A target maximum zone-centre phonon frequency without LO shift among crystals of space group I4mm

Calculations with SevenNet-0, run in SevenNet, are used here to find which of 12 crystals of space group I4mm has a maximum zone-centre phonon frequency without LO shift of 518 cm⁻¹, within a tolerance of 20 cm⁻¹, testing one candidate at a time. For each of the candidates, the bulk modulus is known from previous calculations:

| candidate | bulk modulus (GPa) |
|---|---|
| EuFe2AsP | 68.2 |
| BaSrIrO4 | 108.5 |
| BaCo2AsP | 75.4 |
| YScInN3 | 163.3 |
| BaLaAlO4 | 121.0 |
| ZrHf2CN2 | 239.2 |
| BaAuSi2Ge | 60.6 |
| Sr3ZrOsO7 | 130.7 |
| HfPtBi | 92.6 |
| EuAlGa3 | 50.9 |
| Sr2Mn2ZnSn3 | 27.4 |
| LaAl3Hg | 73.2 |

Previous results for crystals of space group I4mm point to a pattern. Those with a higher bulk modulus tend to have a higher maximum zone-centre phonon frequency without LO shift, and this pattern steers the search.

Starting with Sr3ZrOsO7, we find a maximum zone-centre phonon frequency without LO shift of 676 cm⁻¹. The last result lies above the target, which calls for a lower bulk modulus. The candidate BaCo2AsP, at 75.4 GPa, yields 353 cm⁻¹. Joining the last two results with a straight line points to a bulk modulus near 103.6 GPa. The closest remaining candidate is BaSrIrO4, at 108.5 GPa, which yields 509 cm⁻¹. The target of 518 cm⁻¹ has now been reached closely enough, and this crystal ends the search after three runs.